For MnFeCoNi (P4mm), the share of Fe replaced by Cu giving a net spin moment per atom of 1.61 μB, within 0.06 μB, was sought. The runs used PBEsol in SIESTA. The geometries used here came from an earlier relaxation with PBE. Runs were available for 0, 25, 50, 75 and 100 %, and only for these.

The search began at 100 %, which gave 0.93 μB. The first run used a setting at one end of the range and gave a value that was too low. The search therefore moved to the only side left and tried 50 %, which gave 1.65 μB. The result lay within the tolerance of the target, so no further runs were made.